Finding the biaxial strain in the (111) plane that gives AlAs (zinc blende) a chosen minimum direct gap

Using WC in ABINIT, we search for the biaxial strain in the (111) plane at which the minimum direct gap of AlAs (zinc blende) comes to 1.76 eV, allowing a deviation of 0.01 eV. A relaxation with r2SCAN precedes these calculations and fixes the crystal structures. The calculations cover only the settings -1, -0.5, 0, +0.5 and +1 %.

The first run, at 0 %, gives 1.86 eV. The result lies above the target. Since a single run does not show the direction, we try −1 % next and obtain 1.92 eV. The previous step moves away from the target. We therefore run at +0.5 %, on the opposite side, and obtain 1.76 eV. This lies within the tolerance, and the search ends after three runs.

The table that follows records each of these runs, arranged in the order in which they took place.

```
strain (%)  minimum direct gap (eV)
0                              1.86
−1                             1.92
0.5                            1.76
```